Matching a wanted density of states near the Fermi level within crystals of space group P4/mmm

Among 9 crystals of space group P4/mmm, one with a density of states near the Fermi level of 0.172 states/eV per atom, within 0.010 states/eV per atom, is sought. Calculations use HSE06 in VASP, for one candidate at a time. The geometries come from an earlier relaxation with r2SCAN.

The mean atomic mass of each candidate is already known. The table lists it.

| candidate | mean atomic mass (u) |
|---|---|
| TaPt | 188 |
| TaNbRh6 | 111 |
| PtRu | 148 |
| HfIr | 185 |
| AlCo5Si4 | 43 |
| Hf3Pd5 | 133 |
| LuGa5Co | 83 |
| AlFe5Si4 | 42 |
| BaSrTa2O6 | 68 |

Earlier work on crystals of space group P4/mmm shows a trend. A higher mean atomic mass mostly comes with a higher density of states near the Fermi level. The next candidate is chosen with this in mind.

1. HfIr is calculated first. It gives 0.483 states/eV per atom.
2. Too high. The next candidate should have a lower mean atomic mass. TaNbRh6, at 111 u, gives 0.343 states/eV per atom.
3. Since the result is too high, BaSrTa2O6 comes next. Its mean atomic mass of 68 u is lower. The calculation gives 0.176 states/eV per atom.

This is the crystal that was sought.